This section searches for the biaxial strain in the (001) plane at which SiGeSnO6 (P1) has a density of 4.248 g/cm³, within 0.010 g/cm³. The runs use r2SCAN in the unnamed code. At present, the runs are limited to -4.5, -3, -1.5 and 0 %.

First, at 0 %: 4.054 g/cm³. So far the result is too low, and stretching a crystal usually lowers its density. This points to -3 % as the next setting. It gives 4.243 g/cm³. This is within the tolerance, so the search ends here.